**Which biaxial strain in the (001) plane gives K2Te (antifluorite) the wanted minimum direct gap**

This search looks for the biaxial strain in the (001) plane that gives K2Te (antifluorite) a minimum direct gap of 2.869 eV, within 0.008 eV. Each run is a calculation with HSE06 in PySCF. The crystal structures were relaxed beforehand with PBEsol. Runs were possible at a fixed set of values, namely -2, -1, 0, +1 and +2 %.

A first run at 0 % returns 2.976 eV. The value is too high. One run cannot tell us the direction, so we try +1 % next. The result is 2.921 eV. Following a straight line through the last two points leads to about +1.9 %. The nearest setting on offer is +2 %, and it yields 2.866 eV. That counts as a match for 2.869 eV. The search stops after three runs.

Here are all the runs, in the order they were carried out.

```
strain (%)  minimum direct gap (eV)
0                             2.976
1                             2.921
2                             2.866
```